## Ionisation energy of sheets that contain selenium: locating a target value

Which of the 12 sheets that contain selenium has an ionisation energy of 6.81 eV, within 0.05 eV, is found by calculating candidates in turn with PBE0@PBE in GPAW. Before these calculations, the structures were relaxed with PBE. The table gives the band gap of the candidates, taken from earlier calculations.

```
candidate     band gap (eV)
AlSe                  3.397
MgSbSe3               2.554
Sb2Se3                1.528
Al3Se2S               3.430
Bi2Sb4Te3Se6          1.702
GaInSe2               2.954
Sb4Te2Se3S            1.388
Bi4Te2Se3S            1.868
ZrPtSe4               2.145
Ga3Se2S               3.446
Ge4TeSe3              2.056
Hf3TeSeS4             2.284
```

In earlier results for sheets that contain selenium, the band gap and the ionisation energy mostly rise together: a larger band gap, a higher ionisation energy. This trend guides the search among the candidates. The search begins with AlSe, which gives 6.71 eV. Too low. Next is a crystal with a larger band gap, namely Ga3Se2S (3.446 eV), which gives 6.80 eV. This crystal meets the target 6.81 eV within the tolerance, so it is the one sought. The search ends after two runs.